Sought: the pressure that gives GaInO3 (P6_3/mmc) a lattice parameter c of 12.06 Å ± 0.01 Å. Method: PET-OMat-S. Program: UPET. Calculations are available only at 0, 1.5, 3 and 6 GPa.

Run 1: 0 GPa, result 12.21 Å. The result is too high. The next setting, 3 GPa, was taken on the side indicated by the fact that pressure usually shortens the lattice parameters. It gave 12.13 Å.

By a linear estimate from the two latest runs, the target lies at about 5.6 GPa. The run is made at 6 GPa, the nearest possible setting, and gives 12.06 Å. This satisfies the tolerance for the target value 12.06 Å, and the search ends after three runs.